# Adjustment of thickness of a film with (010) faces to set the density of states near the Fermi level of TiTaAl6 (C2/m)

Target: a density of states near the Fermi level of 0.58 states/eV per atom for TiTaAl6 (C2/m), to within 0.02 states/eV per atom. Variable: thickness of a film with (010) faces. Calculations: PBE, SIESTA. Lattice parameters and atomic positions come from an earlier relaxation with PBEsol. Calculations are available only at 3.8, 5.7, 7.6 and 9.5 Å.

The search begins at 5.7 Å with a result of 0.72 states/eV per atom.

The result lies above the target. To find out which way the value moves, a run at 9.5 Å is made, giving 0.57 states/eV per atom.

The target is reached at 9.5 Å (0.57 states/eV per atom) in two runs.